### Search among crystals that contain cadmium for a specified value of the transverse speed of sound

A transverse speed of sound of 2.190 km/s, within 0.030 km/s, is sought among 8 crystals that contain cadmium. For this purpose, the candidates are calculated individually with the unnamed plane-wave code at the PBE level.

The following table lists the volume per atom of the candidates as determined in earlier calculations.

| candidate | volume per atom (Å³) |
|---|---|
| Cd2TeS (P3m1) | 30.919 |
| Cd2PbSe2S (P-3m1) | 24.570 |
| V2MnCdO7 (C2) | 13.623 |
| GaCd3C (Pm-3m) | 20.266 |
| MnCdTe2 (I-42d) | 33.940 |
| MgCd2Se2S (I-4m2) | 27.512 |
| Cd2As2O7 (C2/m) | 14.358 |
| CdSe (wurtzite) | 29.755 |

Among crystals that contain cadmium, earlier results indicate that the transverse speed of sound is mostly lower where the volume per atom is larger. This trend was used in selecting candidates.

Starting with GaCd3C, a value of 1.287 km/s is obtained. A crystal with a smaller volume per atom is required because the result lies below the target. V2MnCdO7, with a volume per atom of 13.623 Å³, is calculated next and gives 2.183 km/s. This crystal is thus the one sought, and no further candidates were calculated. In total, two runs were made.